# Finding the biaxial strain in the (001) plane that gives Ba2TiPbO6 (Fm-3m) a chosen mean nearest-neighbour distance

This section searches for the biaxial strain in the (001) plane that gives Ba2TiPbO6 (Fm-3m) a mean nearest-neighbour distance of 2.190 Å, within 0.001 Å, using vdW-DF-C09 in SIESTA. Calculations are available only at the following settings: 0, +1, +2 and +3 %.

At +2 %, the first calculation gives 2.185 Å.

So far the result is too low, and stretching a crystal usually moves its atoms apart. The search therefore moves to +3 %, on the side that corrects this, and obtains 2.190 Å.

That is close enough to 2.190 Å to fall within the tolerance, and the search stops after two runs.